To find a formation energy of −0.30 eV/atom, within 0.03 eV/atom, among 10 crystals of space group C2 that contain arsenic, we evaluate the candidates one at a time with SevenNet-l3i5 in SevenNet 0.13.0.

For each candidate, earlier calculations already provide the volume per atom. The following table summarises these values.

| candidate | volume per atom (Å³) |
|---|---|
| Zn2Ge2AsP3 | 21.23 |
| B3AsO6 | 11.34 |
| Al7As4P3 | 22.20 |
| Au2AsPO8 | 15.88 |
| Nb4AsP3 | 16.56 |
| Al2GaInSb2As2 | 28.18 |
| Cu2As2O7 | 13.18 |
| Zn4SiGe3As8 | 23.43 |
| Nb4As3P | 17.46 |
| Zn2Ge2As3P | 22.73 |

Earlier results indicate that, within crystals of space group C2 that contain arsenic, the formation energy is mostly higher where the volume per atom is larger. This trend guides the selection.

For the first candidate, Zn2Ge2As3P, the calculation gives −0.19 eV/atom.

Too high, so we pick a crystal with a smaller volume per atom. The choice is Zn2Ge2AsP3, at 21.23 Å³, which gives −0.21 eV/atom.

A straight line through the last two results puts the target at a volume per atom of about 14.48 Å³. Of the candidates left, Cu2As2O7 comes nearest with 13.18 Å³, and it gives −0.90 eV/atom.

The value lies below the target, and Nb4As3P, with a larger volume per atom of 17.46 Å³, comes next. The calculation yields −0.76 eV/atom.

After four runs, the search ends without a match. The results so far and the guiding rule place the wanted crystal at a volume per atom between 17.46 Å³ and 21.23 Å³, yet none of the untried candidates falls in that range. The closest result belongs to Zn2Ge2AsP3, at −0.21 eV/atom.